We look for a minimum direct gap of 3.087 eV, to within 0.100 eV, among 12 crystals that contain aluminium, calculating the candidates one by one with r2SCAN in the unnamed code. Before these calculations, the structures were relaxed with a different method, rVV10.

Each candidate comes with a known mean atomic mass, as listed below.

```
candidate	mean atomic mass (u)
AlBN2 (C2/m)	16.5
AlN (P6_3/mmc)	20.5
AlB3As2N2 (Pmm2)	29.7
AlB2Sb3 (Amm2)	69.0
AlBN2 (Amm2)	16.5
AlBN2 (P3m1)	16.5
AlB2P3 (Amm2)	23.6
AlB3As4 (Amm2)	44.9
Al2PN (P-6m2)	24.7
AlB2N3 (R32)	15.1
AlB3N4 (C2/m)	14.4
AlB3P4 (Amm2)	22.9
```

For crystals that contain aluminium, earlier results suggest that the minimum direct gap is mostly smaller where the mean atomic mass is higher. We let this guide the search.

1. The first candidate is AlB3As4, and its minimum direct gap comes out as 0.806 eV.
2. The result is below the target, so we pick a crystal with a lower mean atomic mass. AlB3N4, at 14.4 u, gives 3.201 eV.
3. That is too high, so next comes a crystal with a higher mean atomic mass: AlBN2 (Amm2), whose mean atomic mass is 16.5 u. It gives 3.115 eV.

Its value matches the target of 3.087 eV within the tolerance, so this is the crystal the search was meant to find.